Problem: at which shear strain between [110] and [001] does the maximum zone-centre phonon frequency without LO shift of BP (zinc blende) reach 832.47 cm⁻¹, within 1.00 cm⁻¹? Calculations with PBEsol in VASP 6.6.1 answer this. The setting must be one of 0, +1.5, +3 and +4.5 %, as no other runs are possible.

A first calculation at 0 % yields 809.79 cm⁻¹. Result of the first run: too low, at an extreme setting. That leaves the settings on one side only. Next: +1.5 %, which gives 817.82 cm⁻¹. Next comes +4.5 %, the available setting nearest to +4.2 %, where a straight line through the last two runs reaches the target. It gives 833.02 cm⁻¹. That result is close enough to the target of 832.47 cm⁻¹, and the search stops after three runs.

All runs described above are listed below in the order in which they were made.

| strain (%) | max. phonon at Γ, no LO shift (cm⁻¹) |
|---|---|
| 0 | 809.79 |
| 1.5 | 817.82 |
| 4.5 | 833.02 |